The task is to find which of 12 crystals of space group R-3m comes to a maximum zone-centre phonon frequency without LO shift of 348 cm⁻¹, allowing 7 cm⁻¹. The candidates are calculated with rVV10 in the unnamed code, one at a time.

The following table shows the mean nearest-neighbour distance of the candidates, which is known from earlier calculations.

| candidate | mean nearest-neighbour distance (Å) |
|---|---|
| Ga2GeTe4 | 2.8538 |
| Bi2Te2S | 3.0699 |
| In2Te3 | 3.0107 |
| CoCl2 | 2.4547 |
| PbS2 | 2.7974 |
| CdCl2 | 2.6778 |
| GeSb2S4 | 2.5815 |
| PbAs2Te2O2 | 2.6231 |
| PbSb2Te2S2 | 3.0024 |
| GeBi2Te4 | 3.0921 |
| Hf3TiTe8 | 2.8710 |
| Hg2SeS | 2.8473 |

For crystals of space group R-3m, previous calculations suggest that a larger mean nearest-neighbour distance usually goes together with a smaller value of the maximum zone-centre phonon frequency without LO shift. The search made use of this trend. The first candidate is Bi2Te2S, and its maximum zone-centre phonon frequency without LO shift comes out as 183 cm⁻¹. The result lies below the target, so GeSb2S4 is tried next, as its mean nearest-neighbour distance is smaller (2.5815 Å). It gives 345 cm⁻¹. With this value inside the tolerance, this crystal is the one that was looked for.